Finding the pressure at which ZnO (wurtzite) reached a chosen bulk modulus

We searched for the pressure at which ZnO (wurtzite) had a bulk modulus of 183.0 GPa, allowing a deviation of 3.0 GPa. All runs used PBEsol in Quantum ESPRESSO 7.5. We could only run calculations at 0, 4, 8 and 12 GPa, so we limited the search to these settings.

We began with a run at 0 GPa, which gave 147.1 GPa. We had started at one end of the range, and the result there was already too low. Because no setting lay further out on that side, the search could only continue in the other direction. The next run used 4 GPa and returned 164.7 GPa. A linear estimate from the last two runs put the target near 8.2 GPa. We used 8 GPa, the closest setting we could take, and obtained 181.9 GPa. Since this was close enough to the target of 183.0 GPa, no further runs were needed.